**On the biaxial strain in the (001) plane required for a chosen mean nearest-neighbour distance in FeNi (P4/mmm)**

The task is to determine the biaxial strain in the (001) plane that brings the mean nearest-neighbour distance of FeNi (P4/mmm) to 2.484 Å ± 0.002 Å, by calculations with PBEsol in VASP 6.6.1. Runs can be performed at -1, -0.5, 0, +0.5 and +1 % and at no other settings.

A first calculation at 0 % yields 2.468 Å. The value so far is too low. Since stretching a crystal usually moves its atoms apart, the next setting is +1 %. It gives 2.484 Å. With the target at 2.484 Å, the result falls within the tolerance. The search therefore stops.